We search 15 films with (11-20) faces for one with a surface energy of 0.7 J/m², within 0.1 J/m². One candidate at a time is calculated with PBEsol in VASP. Each candidate's mean nearest-neighbour distance is known from earlier calculations. The values are:

| candidate | crystal structure | film | mean nearest-neighbour distance (Å) |
|---|---|---|---|
| CoAg(11-20) | R-3m | 6.7 Å | 2.468 |
| MgO(11-20) | wurtzite | 16.5 Å | 1.953 |
| LiAgCl2(11-20) | R3m | 6.0 Å | 2.345 |
| Mg2AsCl(11-20) | R3m | 6.5 Å | 2.533 |
| TaP(11-20) | WC type | 6.6 Å | 2.460 |
| In3SbAsP(11-20) | P3m1 | 8.7 Å | 2.611 |
| ZrHfSe4(11-20) | R-3m | 7.4 Å | 2.623 |
| MgHgTeSe(11-20) | R3m | 11.1 Å | 2.654 |
| SnPbSeS(11-20) | R3m | 4.2 Å | 2.667 |
| KSr2AsI2(11-20) | P-6m2 | 6.7 Å | 3.168 |
| CoNiMoSi3(11-20) | R3m | 3.8 Å | 2.278 |
| ZrHfCN(11-20) | R3m | 9.7 Å | 2.191 |
| NaSnN(11-20) | P6_3mc | 10.0 Å | 2.193 |
| PdBi(11-20) | NiAs type | 4.3 Å | 2.674 |
| Mo2N(11-20) | R-3m | 5.8 Å | 2.001 |

For films with (11-20) faces, earlier results give a useful rule: when the mean nearest-neighbour distance is larger, the surface energy is mostly lower. The choice below follows this rule.

Candidate 1 is TaP(11-20), with a calculated surface energy of 2.8 J/m². Too high. Following the rule of thumb, we pick KSr2AsI2(11-20), with a larger mean nearest-neighbour distance of 3.168 Å. The result is 0.4 J/m². This is too low, so the next candidate should have a smaller mean nearest-neighbour distance. We take PdBi(11-20), whose mean nearest-neighbour distance is 2.674 Å. It gives 0.7 J/m². The value is within the tolerance. This crystal is therefore the one sought, and the search ends after three runs.